## Band gap as a selection criterion for crystals that contain sulfur

The 10 crystals that contain sulfur considered here are calculated one at a time with BEEF-vdW in VASP 6.6.1, until one gives a band gap of 2.32 eV within 0.03 eV. Before these calculations, the structures were relaxed with HSE06.

The mean atomic mass of each candidate is already known and is listed below.

```
candidate             mean atomic mass (u)
Ca2Ti2SO5 (Fmm2)                      28.8
Na4TiZn2SnSe6S2 (Cm)                  58.0
Ca2Ti2S5O (Fmm2)                      35.2
In2S3 (R-3c)                          65.2
Ca2Ti2S3O3 (Fmm2)                     32.0
Zn2Cu4SiGeS8 (C2)                     46.4
ZnGa2CdCu2S6 (P1)                     53.1
Pb6Te3SeS2 (Pmmm)                    147.4
Na2ZnSnSe3S (Cm)                      62.4
Na2TiZnSe3S (Cm)                      53.5
```

Among crystals that contain sulfur, a higher mean atomic mass has mostly gone with a smaller band gap in earlier results, and the choice is guided by this.

The first calculation, for ZnGa2CdCu2S6, yields 0.52 eV.

With the result below the target, Ca2Ti2SO5 follows, having a mean atomic mass of 28.8 u, which is lower. Its result is 2.32 eV.

The result falls within the tolerance of the target, so this is the crystal being sought.